Finding the biaxial strain in the (100) plane at which ZnFeNiO4 (Imma) reaches a target volume per atom

Using CHGNet 0.3.0 in the chgnet package, we search for the biaxial strain in the (100) plane at which the volume per atom of ZnFeNiO4 (Imma) equals 10.691 Å³ within 0.010 Å³. Keep in mind that runs exist for -1, -0.5, 0, +0.5 and +1 % only.

Our first run is at +1 %. The result is 10.809 Å³. We move to +0.5 %, since the value so far is too high and stretching a crystal usually gives it more volume. This run gives 10.749 Å³. Drawing a straight line through the last two results, we expect the target at about +0.02 %. We run at the closest available setting, 0 %, and get 10.691 Å³. That is close enough to the target of 10.691 Å³, and we stop after three runs.

The table gives the complete set of runs described above, from first to last.

| strain (%) | volume per atom (Å³) |
|---|---|
| 1 | 10.809 |
| 0.5 | 10.749 |
| 0 | 10.691 |